At which strain along [0001] under uniaxial stress does the volume per atom of Si7GeSnC7 (P3m1) come to 12.677 Å³, within 0.006 Å³? To answer this, GFN1-xTB calculations are run in tblite at several settings. Runs are available only at the following settings: -1, -0.5, 0, +0.5 and +1 %.

A first run is made at 0 %. It gives 12.607 Å³. The current result is too low. Since stretching a crystal usually gives it more volume, the next setting is chosen on the side that corrects this, which is +0.5 %. It gives 12.639 Å³. From the last two runs, a linear estimate puts the target at about +1.09 %. The run is made at +1 %, the nearest available setting, and gives 12.674 Å³. This result is within the tolerance, so the search ends here.